I want to know at which biaxial strain in the (110) plane the density of AgGaS2 (I-42d) reaches 4.594 g/cm³, within 0.010 g/cm³. I answer this with r2SCAN calculations in the unnamed code. The available runs cover -3, -1.5, 0, +1.5 and +3 % and nothing in between.

I start at 0 % and get 4.663 g/cm³.
At this point the value was too high, and it is known that stretching a crystal usually lowers its density. Following that, I tried +3 %, which gave 4.514 g/cm³.
From a straight line through the last two runs I expect the target near +1.4 %, so I go to +1.5 %, the closest available. The result is 4.589 g/cm³.
This lies close enough to the target of 4.594 g/cm³, and I stopped after three runs.